The goal is the biaxial strain in the (010) plane that brings the density of TaAu3Te2S2 (Cmm2) to 8.166 g/cm³, with a tolerance of 0.010 g/cm³. The runs use r2SCAN in the unnamed code. Our setup supports runs at -2.4, -1.6, -0.8 and 0 % only.

The first run, at 0 %, gives 7.984 g/cm³.

The current result is too low, and stretching a crystal usually lowers its density. The next run therefore uses −1.6 % and yields 8.159 g/cm³.

With the result inside the tolerance around the target of 8.166 g/cm³, the search finishes after two runs.